Using Quantum ESPRESSO 7.5 with PBEsol, a series of runs for GaP (zinc blende) was made to locate the share of Ga replaced by In that gives a lattice parameter a of 5.645 Å to within 0.020 Å. Only the settings 0, 25, 50, 75 and 100 % were accessible in the calculations.

The first run, at 100 %, gives 5.874 Å. Here the opening run sat at a limit of the range and came out too high. The search therefore turns to the remaining side, where 75 % gives 5.763 Å. Next, 50 % is chosen as the available setting nearest to 48 %, where a straight line through the last two results meets the target. It gives 5.652 Å. With this value inside the tolerance, the search is complete.